### Candidates from crystals that contain sodium for a required maximum zone-centre phonon frequency without LO shift

Using PBEsol in VASP, calculate the maximum zone-centre phonon frequency without LO shift of 11 crystals that contain sodium one by one until one comes to 762.77 cm⁻¹ within 20.00 cm⁻¹.

Volume per atom for each candidate, from earlier calculations:

\begin{tabular}{lrr}
\hline
candidate & structure & volume per atom (Å³) \\
\hline
NaAsF6 & Fm-3m & 16.5 \\
Na2CdSnSe3S & Cm & 29.2 \\
Na3CaLaSe4 & P-43m & 32.1 \\
NaAsTeSe & R3m & 25.2 \\
NaSrP & half-Heusler & 28.3 \\
NaBiTeSe & R3m & 29.2 \\
NaIO3 & P2\_13 & 15.6 \\
Na2LiSbO4 & P-6m2 & 13.0 \\
NaTlO & P6\_3mc & 19.8 \\
NaZnO4 & P2/m & 10.7 \\
Na3BrCl2 & I4/mmm & 23.3 \\
\hline
\end{tabular}

In earlier results for crystals that contain sodium, a lower maximum zone-centre phonon frequency without LO shift was mostly found together with a larger volume per atom. This steers the choice.

The first crystal calculated is Na2CdSnSe3S, giving 319.61 cm⁻¹. Going to a smaller volume per atom because the value is too low: NaTlO, volume per atom 19.8 Å³, result 420.71 cm⁻¹. Since the last result is too low, tried NaZnO4 (a smaller volume per atom, 10.7 Å³) and got 1044.43 cm⁻¹. From a linear estimate the target should lie at a volume per atom of about 14.8 Å³. The nearest candidate still untried is NaIO3, at 15.6 Å³, which gives 773.11 cm⁻¹. This meets the target. Crystal NaIO3, result 773.11 cm⁻¹, total four runs.